There are 10 crystals of two elements to choose from, and the one wanted has a bulk modulus of 95.30 GPa, to within 8.00 GPa. Its bulk modulus is found by calculations with LAK in VASP, done for one candidate after another. The mean nearest-neighbour distance of each candidate is already known from earlier calculations and is listed in the table below.

| candidate | mean nearest-neighbour distance (Å) |
|---|---|
| TiN (rock salt) | 2.14 |
| Mg3Pd (Cu3Au type) | 2.97 |
| YN (rock salt) | 2.47 |
| HgS (zinc blende) | 2.62 |
| WO3 (ReO3 type) | 1.91 |
| FeSi (P2_13) | 2.27 |
| BP (zinc blende) | 1.97 |
| GaN (zinc blende) | 1.97 |
| Al3Pb (Cu3Au type) | 3.11 |
| InP (wurtzite) | 2.59 |

For crystals of two elements, previous calculations suggest that a larger mean nearest-neighbour distance usually goes together with a smaller value of the bulk modulus. The search made use of this trend.

The first candidate is HgS, and its bulk modulus comes out as 52.81 GPa.

The result lies below the target, so YN is tried next, as its mean nearest-neighbour distance is smaller (2.47 Å). It gives 166.65 GPa.

The last two results give a straight line. The target lies at a mean nearest-neighbour distance of about 2.56 Å. Of the candidates left, InP is closest (2.59 Å). It gives 66.28 GPa.

Taking the results so far together with the rule that guided the search, the crystal we were looking for should have a mean nearest-neighbour distance between 2.47 Å and 2.59 Å. None of the remaining candidates falls in that range, so the search ends here without a match. The closest result was that of InP, at 66.28 GPa.